Finding the strain along [100] under uniaxial stress at which Ga4Sb2AsP (Pm) attains a target density

Calculations with VASP at the PBE level were used to find the strain along [100] under uniaxial stress for which the density of Ga4Sb2AsP (Pm) lies within 0.005 g/cm³ of 5.035 g/cm³. Only a fixed set of settings could be run, namely -2.4, -1.2, 0, +1.2 and +2.4 %.

At +2.4 %, the first calculation yielded 4.981 g/cm³. It is known that stretching a crystal usually lowers its density. Because the current value was too low, this pointed to +1.2 % as the next setting, and the run there gave 5.007 g/cm³. The last two runs, joined by a straight line, point to about -0.1 %. I therefore calculated at 0 % and obtained 5.032 g/cm³. With this value inside the tolerance, I ended the search, having made three runs.